The biaxial strain in the (001) plane is sought at which GeSnSeS (Pmc2_1) has a strain normal to the plane of -0.47 % (tolerance 0.10 %). Runs are done with rev-vdW-DF2 in VASP 6.6.1. Runs can only be made at the following settings: -2, -1, +1 and +2 %.

The initial calculation is made at +2 % and returns -1.11 %.

Status: the value is too low. It is known that a crystal that is stretched in a plane usually gets thinner across it. Setting -1 % lies on the side this indicates, and its result is 0.50 %.

The last two runs, joined by a straight line, point to roughly +0.8 %. Run at +1 %: -0.54 %.

The search ends here, since the result is close enough to the target. Total: three runs.